Searching crystals of space group Cm that contain nitrogen for a target Sommerfeld coefficient

The search covers 9 crystals of space group Cm that contain nitrogen. The goal is a Sommerfeld coefficient of 0.4 mJ/(K²·mol of atoms), within 0.1 mJ/(K²·mol of atoms). One by one, candidates get a PBEsol+DMFT calculation in w2dynamics 1.1.5 on the bands of Quantum ESPRESSO 7.5. The structures themselves were not relaxed here. That was done before, with r2SCAN. The DMFT results are for the paramagnetic state at 600 K. Earlier calculations supply one number per candidate: its maximum instantaneous d-shell moment. The table gives these numbers.

| candidate | max. instantaneous moment of a d shell (μB) |
|---|---|
| NbW2CN2 | 1.587 |
| TiW2CN2 | 1.451 |
| Ta3NbN5 | 1.562 |
| VW3N5 | 1.770 |
| Nb3VN5 | 1.797 |
| Hf2NbVN4 | 1.770 |
| Ta3VN5 | 1.803 |
| VSb3N5 | 1.584 |
| Nb2V2N5 | 1.732 |

Earlier results give a useful hint, at least for crystals of space group Cm that contain nitrogen. The maximum instantaneous d-shell moments and Sommerfeld coefficients mostly move together. So a candidate with a larger maximum instantaneous d-shell moment likely has a larger Sommerfeld coefficient.

For Nb3VN5, the first candidate, the Sommerfeld coefficient is 1.3 mJ/(K²·mol of atoms).

That is too high. So the next crystal should have a smaller maximum instantaneous d-shell moment. We pick Ta3NbN5, with 1.562 μB. It gives 0.4 mJ/(K²·mol of atoms).

The search ends with Ta3NbN5. Its value of 0.4 mJ/(K²·mol of atoms) matches the target of 0.4 mJ/(K²·mol of atoms).